**A beginner's guide to choosing among crystals that contain oxygen by band gap**

The task is to pick, from 15 crystals that contain oxygen, the one whose band gap is 2.3 eV within 0.2 eV. We work through the candidates one by one, using PBE in Quantum ESPRESSO 7.5.

The table below lists the formation energy of each candidate, taken from earlier calculations.

| candidate | formation energy (eV/atom) |
|---|---|
| ScTaO4 (P-4m2) | -3.03 |
| MgZn2CdO4 (Amm2) | -1.57 |
| HfSn3O8 (P-42m) | -1.97 |
| Cs6I4O (R-3c) | -1.51 |
| BaSrTiRuO6 (P4mm) | -2.45 |
| ZrSi2O6 (C222) | -2.93 |
| Co2PdPtO4 (C2/m) | -0.84 |
| NaNbO3 (R-3) | -2.53 |
| MgZnCdO3 (Cm) | -1.66 |
| Zn2Al2GaInO8 (C2/m) | -2.07 |
| NaLiMn2O4 (P2/m) | -1.76 |
| SrZrO3 (I4/mcm) | -3.25 |
| BaCaV2O6 (P-6m2) | -2.54 |
| Lu2Ge2O7 (Fd-3m) | -2.62 |
| Si3PbO8 (Cmmm) | -1.97 |

A useful pattern from earlier results: among crystals that contain oxygen, a higher formation energy mostly comes with a smaller band gap. We will use this as a guide.

To begin, we take MgZnCdO3, which gives 1.0 eV. To bring the value up toward the target, we try Zn2Al2GaInO8, with a lower formation energy of -2.07 eV/atom. The result is 2.4 eV. This crystal matches the target closely enough, and the search is complete.